Using PBEsol in VASP 6.6.1, the strain normal to the plane of MgZnCd2O4 (Pm) is calculated at several values of the biaxial strain in the (100) plane until it comes to 1.494 %, within 0.300 %. The calculations are limited to -1.6, -0.8, +0.8 and +1.6 %, and no other settings are possible.

We start at -1.6 % and obtain 2.611 %. The value so far is too high. Since a crystal that is stretched in a plane usually gets thinner across it, the next setting should lie on the side that corrects this, so the next run uses +0.8 %. It gives -1.595 %. A straight line through the last two runs reaches the target at about -0.96 %. The nearest available setting is -0.8 %, which gives 1.336 %. The result falls within the tolerance. No further runs are needed.